For GaIn5Sb4P2 (Cm), we look for the biaxial strain in the (001) plane that brings the volume per atom to 30.539 Å³, allowing a tolerance of 0.080 Å³. Each run is a PET-MAD-S 1.6+D3(BJ) calculation in UPET. Keep in mind that runs are possible at -2, -1, 0, +1 and +2 % and at no other settings.

At +2 %, the first calculation yields 31.020 Å³. The result is too high. Physics helps with the next choice here: stretching a crystal usually gives it more volume. Following this, we move to +1 %, which gives 30.595 Å³. The result is within the tolerance of the target value, so no further runs are needed. In total the search took two runs.